Among 8 crystals that contain nickel, one with a Sommerfeld coefficient of 1.77 mJ/(K²·mol of atoms) to within 0.09 mJ/(K²·mol of atoms) is sought. Candidates are calculated one after another, using PBEsol+DMFT in w2dynamics. The calculations used structures previously relaxed with r2SCAN. The calculations assume a paramagnet at 600 K.

For each candidate, the quasiparticle mass enhancement from earlier calculations is given in the following table.

```
candidate  structure  mass enhancement
HfNiGe        P6_3mc             1.118
Ni6PtSn       P4/mmm             1.928
NiGe          P6/mmm             1.176
NiPdSn4       P4/mmm             1.082
Zr6NiGe2       P-62m             1.017
Ni7W           Fm-3m             1.911
CaNiGe        P4/nmm             1.200
In3NiCu         P3m1             1.081
```

Earlier results show that for crystals that contain nickel the Sommerfeld coefficient is mostly larger when the quasiparticle mass enhancement is larger. The choice of candidates follows this trend. The first calculation, for Ni7W, gives 2.87 mJ/(K²·mol of atoms). The result is too high. The next candidate therefore has a smaller quasiparticle mass enhancement: CaNiGe, at 1.200, which gives 2.10 mJ/(K²·mol of atoms). With the value too high, the next choice is HfNiGe, whose quasiparticle mass enhancement of 1.118 is smaller. The calculation gives 0.67 mJ/(K²·mol of atoms). Joining the two latest results by a straight line gives a quasiparticle mass enhancement of roughly 1.181 for the target. Among those left, NiGe, with 1.176, lies nearest. Its result is 1.64 mJ/(K²·mol of atoms). The search concludes with no crystal identified. By the guiding rule and the values obtained in four runs, the quasiparticle mass enhancement of the wanted crystal should lie between 1.176 and 1.200. Among the candidates not yet tried, none has a quasiparticle mass enhancement in that range. Of the results, NiGe came closest, at 1.64 mJ/(K²·mol of atoms).